## Target band gap of LiAlO2 (R-3m) and the corresponding biaxial strain in the (0001) plane

Calculations with PBEsol+D3(BJ) in GPAW were used to find the biaxial strain in the (0001) plane at which LiAlO2 (R-3m) attains a band gap of 6.27 eV, within 0.03 eV. No settings other than -0.75, 0, +0.75 and +1.5 % can be used in the calculations.

The calculation at 0 %, the first of the series, gave 6.47 eV. As the value was too high and the direction of change was not yet known, a second run was made at +0.75 %. It gave 6.26 eV. As this falls within the tolerance, no further settings were examined. By interpolation between the runs, a value of exactly 6.27 eV would be reached at about +0.714 %.